## Tuning the minimum direct gap of CsSnBr3 (cubic perovskite) by biaxial strain in the (001) plane

At which biaxial strain in the (001) plane does the minimum direct gap of CsSnBr3 (cubic perovskite) reach 1.176 eV, within 0.005 eV? This is answered here by calculations with HSE06 in PySCF 2.15.1. The structures used here come from an earlier relaxation with PBEsol. For reference, the available settings are 0, +0.8, +1.6 and +2.4 %, and no others.

Starting at 0 %, the calculation gives 1.105 eV.

Since the first run already used the outermost setting and fell short, only one side of the range is left to try. With +0.8 %, the value comes out at 1.143 eV.

A linear estimate from the last two runs puts the target near +1.49 %. The closest setting that can be used is +1.6 %, and it gives 1.179 eV.

This lies within the tolerance, so the search ends after three runs.